# Matching the lattice parameter a of AlGa2In2Sb5 (Cm) to a target value through the share of Sb replaced by As

Calculations with MACE-MPA-0 in MACE 0.3.16 are used to find the share of Sb replaced by As at which AlGa2In2Sb5 (Cm) has a lattice parameter a of 13.88 Å, to within 0.05 Å. No settings other than 0, 40, 60, 80 and 100 % were considered in the runs.

The first calculation, at 0 %, results in 14.92 Å.

The first run was made at the extreme setting and gave a value that is too high, so only settings on one side remain. The next run, at 40 %, gives 14.49 Å.

A straight line through the last two runs reaches the target at about 97 %. The nearest available setting, 100 %, gives 13.87 Å.

This result lies within the tolerance, so no further runs are made.